Which of the crystals of space group Pm that contain arsenic meets the mean nearest-neighbour distance requirement

Goal: pick, from 11 crystals of space group Pm that contain arsenic, a crystal with a mean nearest-neighbour distance of 2.50 Å within 0.01 Å. The mean nearest-neighbour distance comes from r2SCAN runs in the unnamed code, one candidate at a time. Below, the table shows the mean atomic mass already available for all candidates.

<table>
<tr><th>candidate</th><th>mean atomic mass (u)</th></tr>
<tr><td>In3SbAs2</td><td>102.7</td></tr>
<tr><td>Al6In2As5N3</td><td>50.5</td></tr>
<tr><td>AlGa3SbAsP2</td><td>61.8</td></tr>
<tr><td>Al4SbAsP2</td><td>45.8</td></tr>
<tr><td>Al3Ga2InAs6</td><td>65.4</td></tr>
<tr><td>AlGa2InSb2As2</td><td>84.3</td></tr>
<tr><td>AlGa2As2P</td><td>57.9</td></tr>
<tr><td>AlGa2InSbAs3</td><td>78.5</td></tr>
<tr><td>AlIn5Sb4As2</td><td>103.2</td></tr>
<tr><td>Al3GaSbAs2P</td><td>56.7</td></tr>
<tr><td>AlGa2InSb3As</td><td>90.2</td></tr>
</table>

Earlier results for crystals of space group Pm that contain arsenic show that a higher mean atomic mass mostly goes with a larger mean nearest-neighbour distance. This guides the choice of the next candidate. Starting with Al3GaSbAs2P, we obtain 2.44 Å. To raise the value, we pick a crystal with a higher mean atomic mass, Al3Ga2InAs6 at 65.4 u. It gives 2.46 Å. From the last two results, a linear estimate gives a mean atomic mass of about 82.8 u. The closest candidate left is AlGa2InSb2As2 (84.3 u), which gives 2.55 Å. The linear estimate from the last two results points to a mean atomic mass near 73.8 u. We take AlGa2InSbAs3 (78.5 u), the nearest of those left, and get 2.50 Å. That value meets the target, which identifies this crystal and ends the search.